### Tuning the lattice parameter c of GeSn2C (P-4m2) by pressure

This search looks for the pressure that brings the lattice parameter c of GeSn2C (P-4m2) to 5.454 Å. A deviation of up to 0.005 Å is accepted. All runs use LDA in CP2K. Only the settings 0, 1.5, 3 and 6 GPa were available for the runs.

At 1.5 GPa, the calculation yields 5.528 Å.

The value obtained so far is too high. Since pressure usually shortens the lattice parameters, the search moves to 6 GPa. This run gives 5.452 Å. The tolerance is met, and the search stops after two runs.